The aim was a lattice parameter c of 7.5469 Å for ZrTi2TaSi4 (Pmmm), with a tolerance of 0.0020 Å, reached by varying the pressure. All runs were done in VASP at the PBEsol level. Runs were available for 0, 2, 4, 6 and 8 GPa, and only for these.

The search began at 0 GPa, which gave 7.5819 Å. The result up to this point was too high, and pressure usually shortens the lattice parameters. The search accordingly moved to 4 GPa, where the value was 7.5574 Å.

From the last two runs, a linear estimate placed the target near 5.7 GPa. Since 6 GPa was the closest available setting, it was used, giving 7.5480 Å. Since this met the target within the tolerance, the search was complete after three runs.

The table below lists each run described above, in chronological order.

| pressure (GPa) | c (Å) |
|---|---|
| 0 | 7.5819 |
| 4 | 7.5574 |
| 6 | 7.5480 |